# Which biaxial strain in the (001) plane gives AlAs (zinc blende) the minimum direct gap we want

What biaxial strain in the (001) plane puts the minimum direct gap of AlAs (zinc blende) at 1.970 eV? Within 0.004 eV is good enough. We try settings one by one with PBEsol in FLEUR. We can't pick any setting we like. We can run at -2.25, -1.5, -0.75 and 0 %, and only there.

Let's begin at −0.75 %. We get 1.942 eV. We're below the target. Which way to move? One run can't say. So we try 0 %, and get 1.910 eV. Put a straight line through those two points. The target sits at roughly −1.41 %. We run −1.5 %, the nearest setting, and get 1.972 eV. That is within the tolerance. We stop here.

Here is the full list of runs, in the order they were done.

| strain (%) | minimum direct gap (eV) |
|---|---|
| −0.75 | 1.942 |
| 0 | 1.910 |
| −1.5 | 1.972 |